### A search of crystals of space group Pmmm for a given formation energy

Which of 10 crystals of space group Pmmm has a formation energy of -1.786 eV/atom, within 0.070 eV/atom? The formation energy is calculated with PBEsol in ABINIT 10.8.3, one candidate at a time.

The mean nearest-neighbour distance of every candidate has been calculated before. These values appear in the table.

```
candidate   mean nearest-neighbour distance (Å)
TaW2Mo                                   2.7449
Si3SnO8                                  1.8025
BaSrHfPbO6                               2.2374
LiYZnP2                                  2.5375
HfGeSn2O8                                2.0051
Ti3NbN4                                  2.1032
Si3GeO8                                  1.7830
KPbIBrCl                                 3.1396
RbPbIBrCl                                3.1465
CsPbIBrCl                                3.1565
```

Among crystals of space group Pmmm, those with a larger mean nearest-neighbour distance mostly have a higher formation energy. We use this trend to choose the next candidate.

1. RbPbIBrCl is calculated first and gives -1.306 eV/atom.
2. Since the result is too high, the next choice is TaW2Mo, with a smaller mean nearest-neighbour distance of 2.7449 Å. The calculation gives -0.111 eV/atom.
3. TaW2Mo does not follow the rule of thumb. Its result lies further from the target. The mean nearest-neighbour distance is clearly not the only factor, and the search goes on. Since the result is too high, the next choice is Si3GeO8, with a smaller mean nearest-neighbour distance of 1.7830 Å. The calculation gives -2.510 eV/atom.
4. Drawing a straight line through the last two points gives a mean nearest-neighbour distance near 2.0733 Å. Ti3NbN4, at 2.1032 Å, is the nearest remaining choice. It yields -1.785 eV/atom.

Its result meets the target of -1.786 eV/atom. This crystal is the answer.